Which of 9 crystals that contain silver has a mean nearest-neighbour distance of 2.744 Å, within 0.040 Å? We calculate the mean nearest-neighbour distance with PBEsol in SIESTA 5.4.2, one candidate at a time.

The table below gives the mean atomic mass of each candidate, which we know beforehand.

```
candidate	structure	mean atomic mass (u)
LuYAg6	R-3m	114
YAgSb2	P4/nmm	110
GaAgSeS	I2_12_12_1	72
AgGeBO4	I-4	36
AlGaAg2O4	R-3m	47
Ni2Cu3AgSn2	Amm2	82
AgSn2Pb2	Ccc2	152
CuAg11Sn4	Amm2	108
Al3CuAg	Cm	50
```

Earlier results tell us something helpful about crystals that contain silver: those with a higher mean atomic mass mostly have a larger mean nearest-neighbour distance. We let this guide the search.

To begin, we take AlGaAg2O4, which gives 1.999 Å. We are below the target, so we go to CuAg11Sn4, whose mean atomic mass of 108 u is higher. This gives 2.887 Å. Too high. The next candidate should have a lower mean atomic mass, so we take Ni2Cu3AgSn2, at 82 u, and get 2.588 Å. The search is now finished, and it has not found the crystal we were after. From the rule behind the search and the values computed so far, the mean atomic mass should fall between 82 u and 108 u. Checking the remaining candidates shows that none of them is in this range. The nearest result came from CuAg11Sn4, at 2.887 Å.